# On the pressure required for a prescribed minimum optical phonon frequency of Al2SbP (R3m)

At which pressure does the minimum optical phonon frequency of Al2SbP (R3m) attain 54 cm⁻¹, within a tolerance of 1 cm⁻¹? This question is addressed by PBEsol calculations in the unnamed plane-wave code. In the present work, only the settings 0, 2, 4, 6 and 8 GPa were accessible to calculation.

At 0 GPa, the first result is 70 cm⁻¹.

A result that is too high at the outermost setting leaves only one direction open. The subsequent run therefore used 4 GPa, for which the value was 60 cm⁻¹.

A linear estimate from the last two runs gives about 6.4 GPa. The nearest setting that can be used is 6 GPa, yielding 54 cm⁻¹.

With this result inside the tolerance, the search is complete after three runs in total.